The question is which of 16 crystals that contain yttrium has a band gap of 1.197 eV, within 0.200 eV. The band gap is calculated for one candidate at a time with vdW-DF-cx in SIESTA. Prior to these calculations, the structures had been relaxed with PBEsol. The table below gives the known mean atomic mass of every candidate.

| candidate | structure | mean atomic mass (u) |
|---|---|---|
| Y2Sc2AlN5 | Cm | 36.5 |
| LaY3O6 | R3 | 50.2 |
| NaYAg5Ir5 | Cmm2 | 134.4 |
| YNiPt4 | Cmmm | 154.7 |
| LaYSc2O6 | I-42m | 41.4 |
| LaYRu6B4 | P6/mmm | 73.1 |
| YAlO3 | R-3 | 32.8 |
| Y2GaIn2N5 | R-3m | 54.7 |
| Y2Pd2BiSb | R3m | 120.2 |
| YSc2GaN4 | C2/m | 38.1 |
| YScAlN3 | P3m1 | 33.8 |
| Y2Mn2O7 | Fd-3m | 36.3 |
| Y2Ni2BiSb | R3m | 104.3 |
| YNi5 | P6/mmm | 63.7 |
| YSc3Ag4 | Im-3m | 81.9 |
| YPt5 | P6/mmm | 177.4 |

In earlier results for crystals that contain yttrium, the mean atomic masses and band gaps mostly move in opposite directions: a higher mean atomic mass goes with a smaller band gap. The search draws on this.

Beginning with Y2Ni2BiSb, the calculation yields a band gap of 0.294 eV.

Because the result lies below the target, the choice falls on a crystal with a lower mean atomic mass, namely YSc3Ag4 (81.9 u). The calculated value is 0.000 eV.

With YSc3Ag4, the search moved away from the target rather than toward it, in contradiction to the rule of thumb. Evidently more than the mean atomic mass is involved. The search is carried on from here. As the value is too low, a candidate with a lower mean atomic mass is selected, namely LaY3O6, with 50.2 u. Its result is 4.254 eV.

A linear estimate through the last two points indicates a mean atomic mass of about 73.0 u for the target. The remaining candidate nearest to this is LaYRu6B4, at 73.1 u, which gives 0.000 eV.

On a linear estimate from the last two results, the target corresponds to a mean atomic mass of about 66.7 u. The nearest remaining candidate is YNi5, with 63.7 u. It gives 0.000 eV.

This is below the target, so a crystal with a lower mean atomic mass is taken next. The choice is Y2GaIn2N5, whose mean atomic mass is 54.7 u, and it gives 1.221 eV.

After six runs, Y2GaIn2N5 is found to meet the target, with 1.221 eV.